Runs with EAM in LAMMPS 22 Jul 2025 are used to pin down the pressure at which the change in volume per atom of Ru (hcp) equals -0.9 %, to within 0.1 %. For reference, the available settings are 2.5, 5, 7.5 and 10 GPa, and no others.

First run at 10 GPa: -1.4 %. As the opening run used the end-most setting and the result was too low, the search can only go one way from here. 7.5 GPa gave -1.2 %. That step helped but fell short, and the next run goes on to 5 GPa. Result: -0.9 %. This meets the target of -0.9 % to within the tolerance, and the search ends.